We look for a crystal among 8 films that contain arsenic whose electron affinity is 3.45 eV, to within 0.04 eV. Candidates are calculated one by one with HSE06@PBE in GPAW 26.7.0. The atomic positions and cell shapes were taken from a prior relaxation with PBEsol. The band gap of each candidate is known from earlier calculations and is listed below.

| candidate | crystal structure | film | band gap (eV) |
|---|---|---|---|
| Al5AsP4(100) | I-4 | 8.7 Å | 1.2 |
| Al4Ga2Sb3As3(11-20) | – | 9 Å, As at the surface | 1.4 |
| GaAlAs2(11-20) | P3m1 | 4.0 Å | 2.6 |
| Al3In2AsP4(100) | Imm2 | 4.0 Å | 2.7 |
| AlIn2As3(11-20) | P3m1 | 6.3 Å | 1.0 |
| Ga2InAs2P(100) | I-4m2 | 8.1 Å | 1.5 |
| Al4GaAs5(100) | Imm2 | 6.0 Å | 0.8 |
| Al2AsP(11-20) | P3m1 | 7.9 Å | 2.5 |

Among films that contain arsenic, a larger band gap has mostly gone with a smaller electron affinity in earlier results. We use this to pick the next candidate.

1. For the first candidate, AlIn2As3(11-20), the electron affinity comes out as 4.47 eV.
2. Since the result exceeds the target, the next choice is Al2AsP(11-20), whose band gap of 2.5 eV is larger. It yields 3.63 eV.
3. The value is too high, which points to a larger band gap. The next choice, Al3In2AsP4(100) at 2.7 eV, yields 3.44 eV.

This is the crystal we were looking for, and the search ends here.